The search covers 12 crystals that contain indium. Target: a minimum direct gap of 3.43 eV, within 0.09 eV. Each run is one r2SCAN calculation in GPAW 26.7.0 for one candidate. The crystal structures were relaxed beforehand with PBE.

The mean atomic mass is already known for each candidate. The table lists it.

```
candidate	structure	mean atomic mass (u)
Al2Ga2InAs5	Cm	68
GaIn3N4	Pm	59
ScAlIn2N4	P3m1	45
Y3Al3In2N8	Pm	43
CsHf2InO6	P4/mmm	70
GaIn2N3	Cc	57
Al5InWO12	P1	33
Al2GaInO6	Cm	33
GaInBi2O6	P-6m2	70
AlIn3O6	Cm	47
Al2GaInN4	P-42m	37
Al2GaInSb4	P-42m	91
```

Earlier results for crystals that contain indium give a useful rule. A higher mean atomic mass mostly comes with a smaller minimum direct gap. So the mean atomic mass guides the choice.

First candidate: ScAlIn2N4. Result: 1.21 eV. Below the target. Next candidate: Al5InWO12, with a lower mean atomic mass of 33 u. Result: 3.39 eV. So this is the crystal we were looking for.